Which of 10 crystals that contain niobium has a formation energy of −2.18 eV/atom, within 0.10 eV/atom? To answer this, the formation energy of one candidate after another is calculated with r2SCAN in VASP 6.6.1.

The table below gives the mean nearest-neighbour distance of each candidate, taken from earlier calculations.

| candidate | structure | mean nearest-neighbour distance (Å) |
|---|---|---|
| Ta3NbN4O4 | Cm | 1.9441 |
| TaNbAsN | Cm | 2.3513 |
| Nb4Co4SiGe3 | P-43m | 2.4382 |
| Nb5S4 | I4/m | 2.5161 |
| ZrTi2NbSi8 | Pmm2 | 2.5174 |
| Na3NbS4 | I-43m | 2.5235 |
| LuNbO4 | Cmmm | 2.0158 |
| CaNbVO6 | Cm | 1.8538 |
| TaNb5As3P3 | Cm | 2.5607 |
| TaNb2W3 | P1 | 2.7522 |

In earlier results for crystals that contain niobium, candidates with a larger mean nearest-neighbour distance have mostly had a higher formation energy. This is used here to narrow the choice.

The first candidate is TaNb5As3P3, and its formation energy comes out as −0.93 eV/atom.

The value is above the target. The next candidate therefore has a smaller mean nearest-neighbour distance: TaNbAsN, at 2.3513 Å, gives −0.76 eV/atom.

Against the rule of thumb, TaNbAsN gave a value further from the target. The mean nearest-neighbour distance alone does not decide the outcome, and the search goes on. Since the last result is too high, Ta3NbN4O4 is chosen next for its smaller mean nearest-neighbour distance of 1.9441 Å. The calculation gives −2.12 eV/atom.

This crystal meets the requirement, and the search is complete after three runs.